Here's the question. At what thickness of a hydrogen-capped film with (11-20) faces does the band gap of Ge3Sn (P3m1) reach 1.77 eV, within 0.08 eV? We answer it with PBE calculations in VASP. The geometries here were relaxed with PBEsol first. These calculations used them as they were. Runs are possible at 4.2, 6.2, 8.3 and 10.4 Å. That's the full list.

Let's begin at 8.3 Å. We get 1.15 eV. The value is too low. To see which way it moves, we need a second run. At 6.2 Å it's 1.78 eV. That is inside the tolerance. We end the search after two runs.